### Screening crystals with the rock-salt structure that contain sulfur by their formation energy

We have 14 crystals with the rock-salt structure that contain sulfur. We want one with a formation energy of -1.96 eV/atom, give or take 0.08 eV/atom. Each candidate is calculated separately with PBE in VASP 6.6.1. Here is a table of the mean nearest-neighbour distance for all candidates. The values come from earlier calculations.

| candidate | mean nearest-neighbour distance (Å) |
|---|---|
| ZnS | 2.552 |
| NiS | 2.370 |
| LaS | 2.939 |
| BaS | 3.228 |
| CdS | 2.750 |
| SrS | 3.031 |
| PbS | 3.006 |
| ErS | 2.785 |
| HfS | 2.579 |
| GeS | 2.715 |
| PdS | 2.526 |
| AsS | 2.681 |
| MgS | 2.612 |
| YS | 2.764 |

We can use earlier results for crystals with the rock-salt structure that contain sulfur. In these, a larger mean nearest-neighbour distance usually comes with a lower formation energy. So the mean nearest-neighbour distance helps us choose.

The search starts at HfS. There the formation energy is -1.11 eV/atom. The value lies above the target. The next candidate should have a larger mean nearest-neighbour distance. ErS has 2.785 Å, and it gives -2.13 eV/atom. A straight line through the last two results puts the target at a mean nearest-neighbour distance of about 2.751 Å. Of the remaining candidates, CdS comes nearest (2.750 Å), and it gives -0.50 eV/atom. This result is too high. So we pick a crystal with a larger mean nearest-neighbour distance. We choose YS, whose mean nearest-neighbour distance is 2.764 Å. It gives -2.01 eV/atom. So this crystal matches the target of -1.96 eV/atom. We can stop the search now.